## A crystal with a chosen minimum direct gap among crystals of two elements

We looked for a crystal among 14 crystals of two elements whose minimum direct gap is 1.216 eV, within 0.200 eV, calculating one candidate at a time using r2SCAN+D3(BJ) in GPAW 26.7.0. The geometries used here come from an earlier relaxation with PBE+D3(BJ), not with the method that produced the tabulated values. The candidates are listed below together with their mean atomic mass, which was already available.

| candidate | mean atomic mass (u) |
|---|---|
| ZnCl2 (P4_2/nmc) | 45.4 |
| SnSe2 (CdI2 type) | 92.2 |
| SiC (P6_3/mmc) | 20.0 |
| InTe (P6_3/mmc) | 121.2 |
| GeP (C2/m) | 51.8 |
| GeC (P6_3mc) | 42.3 |
| InS (P-6m2) | 73.4 |
| AlCl3 (C2/m) | 33.3 |
| Bi2S3 (R-3m) | 102.8 |
| ZnO (rock salt) | 40.7 |
| SeS (C2) | 55.5 |
| SnS2 (CdI2 type) | 60.9 |
| SiC (P6_3mc) | 20.0 |
| InTe (P-6m2) | 121.2 |

Within crystals of two elements, the mean atomic mass and the minimum direct gap have mostly moved in opposite directions in earlier results: a higher mean atomic mass, a smaller minimum direct gap. That helps decide where to look.

The first candidate is ZnO, whose minimum direct gap comes out at 2.812 eV. That is too high, so a crystal with a higher mean atomic mass comes next: InS, with a mean atomic mass of 73.4 u. It gives 1.128 eV. This crystal meets the target of 1.216 eV and is the one we wanted. The search took two runs.